Given 15 crystals of space group P3m1, we look for one whose maximum zone-centre phonon frequency without LO shift equals 710.4 cm⁻¹ within 20.0 cm⁻¹, calculating candidates one by one with PBEsol in VASP. The bulk modulus of each candidate is known from earlier calculations and is listed below.

```
candidate    bulk modulus (GPa)
Cd2HgTeS2                  52.2
Sn2PbC3                   116.8
Ag2PbAsI                   40.2
Al2GaPN2                  129.5
MgZn3Se4                   60.0
Zn4TeS3                    68.3
GaIn2P3                    70.6
GaIn2Sb2As                 49.0
Ga2BiAs                    51.3
CaLiGaAs2                  51.3
MgCd5Te4Se2                43.2
In4AsP3                    63.4
NbSi3C4                   211.3
NaLi5Bi2                   24.6
ZrNbCN                    284.9
```

The choice is guided by a trend seen in earlier results for crystals of space group P3m1: a higher bulk modulus mostly comes with a higher maximum zone-centre phonon frequency without LO shift.

The first run concerns GaIn2P3 and gives 356.6 cm⁻¹. The result is below target, so a higher bulk modulus is called for. NbSi3C4 has 211.3 GPa and comes out at 834.4 cm⁻¹. The value exceeds the target, so the choice moves to a lower bulk modulus. Al2GaPN2 (129.5 GPa) gives 701.1 cm⁻¹. This crystal is the one sought, and the search ends.